Calculations with PBEsol in the unnamed code, made one candidate at a time, are used to find which of 17 crystals of four elements reaches a formation energy of −1.682 eV/atom, within 0.100 eV/atom.

The table below gives the mean atomic mass, already known, for each of the candidates.

| candidate | structure | mean atomic mass (u) |
|---|---|---|
| Nb2Si2CN | P4mm | 44.7 |
| Cd3SnTe2S2 | P4/mmm | 96.9 |
| Hf2SiGeTe2 | P-4m2 | 118.8 |
| Zn2BeSe2S | P3m1 | 55.0 |
| Al3InSb2As2 | C2 | 73.6 |
| Cd4AuPd3Pb4 | C222 | 149.6 |
| LiPbBO4 | I-4 | 41.3 |
| Sr2VSbO6 | Amm2 | 44.4 |
| Fe4TeSO12 | Cmmm | 31.9 |
| Ta2NbVSe16 | I422 | 88.5 |
| Ga4InAs4N | R3m | 70.7 |
| MgCd4Te3Se2 | R3m | 101.5 |
| Mg2ZnHgTe4 | I-42m | 103.1 |
| BaNaTa2O6 | P4/mmm | 61.8 |
| MnZn5Cd2O8 | P3m1 | 45.9 |
| La2ScAlO6 | P-6m2 | 44.6 |
| InTlTeS4 | I-4 | 82.1 |

Previous results for crystals of four elements suggest a useful rule: where the mean atomic mass is higher, the formation energy is mostly higher too. The search makes use of this.

1. For Nb2Si2CN, the first crystal calculated, the formation energy is −0.358 eV/atom.
2. Too high, so we turn to a lower mean atomic mass, choosing LiPbBO4 (41.3 u), which gives −1.720 eV/atom.

With that result, the search has found its crystal, after two runs.